## Solution: choosing among crystals of space group Pa-3 by mean nearest-neighbour distance

Out of 8 crystals of space group Pa-3, we want the one with a mean nearest-neighbour distance of 2.5572 Å, within 0.0300 Å. Calculations use MACE-MPA-0 in MACE 0.3.16 and treat one candidate at a time. Below is the mean atomic mass of each candidate, known before the search starts.

| candidate | mean atomic mass (u) |
|---|---|
| ZnSb2 | 102.97 |
| PtP2 | 85.68 |
| HgSe2 | 119.51 |
| GaSb2 | 104.41 |
| TaO2 | 70.98 |
| GeO2 | 34.88 |
| IrO2 | 74.74 |
| HfTe2 | 144.56 |

Previous results for crystals of space group Pa-3 indicate that the mean nearest-neighbour distance is mostly larger when the mean atomic mass is higher. That helps us choose among the candidates.

Our first candidate, HfTe2, gives 2.9046 Å. That is too high, so the next candidate has a lower mean atomic mass: HgSe2, with 119.51 u. It gives 2.5416 Å. That makes it the crystal we set out to find.